### Target band gap within a set of crystals that contain chlorine

Using GPAW 26.7.0 with HSE06@PBE, the band gap is calculated for candidates from 11 crystals that contain chlorine, one at a time, until one reaches 6.845 eV within 0.200 eV. Structural relaxation was carried out separately, with PBEsol, before the present calculations were run.

The table below lists the known mean atomic mass of each candidate.

```json
[
  {"candidate": "AgCl (Cmcm)", "mean atomic mass (u)": 71.7},
  {"candidate": "Li4H8IBr2ClO4 (Pm)", "mean atomic mass (u)": 21.1},
  {"candidate": "Mg2AlTlCl8 (Cmmm)", "mean atomic mass (u)": 47.0},
  {"candidate": "Ba2BrClF2 (P4mm)", "mean atomic mass (u)": 71.3},
  {"candidate": "Tl2BrCl (R-3m)", "mean atomic mass (u)": 131.0},
  {"candidate": "CaBrCl (P-42_1m)", "mean atomic mass (u)": 51.8},
  {"candidate": "BaCl2 (Pnma)", "mean atomic mass (u)": 69.4},
  {"candidate": "Li3BrCl2 (Immm)", "mean atomic mass (u)": 28.6},
  {"candidate": "Li2BrCl (P4/mmm)", "mean atomic mass (u)": 32.3},
  {"candidate": "Tl3Br2Cl (P-6m2)", "mean atomic mass (u)": 134.7},
  {"candidate": "Ag2BrCl (P4/mmm)", "mean atomic mass (u)": 82.8}
]
```

Earlier results for crystals that contain chlorine show that those with a higher mean atomic mass mostly have a smaller band gap, and this guides the choice of candidates.

1. A first calculation, for CaBrCl, returns 6.281 eV.
2. Since the result is below the target, Mg2AlTlCl8 is chosen next for its lower mean atomic mass of 47.0 u. Its result is 4.350 eV.
3. The result for Mg2AlTlCl8 moved away from the target, against the rule of thumb, so the mean atomic mass is evidently not the only factor. The search continues. Since the result is below the target, Li3BrCl2 is chosen next for its lower mean atomic mass of 28.6 u. Its result is 6.741 eV.

This is the crystal that was sought, and the search ends here.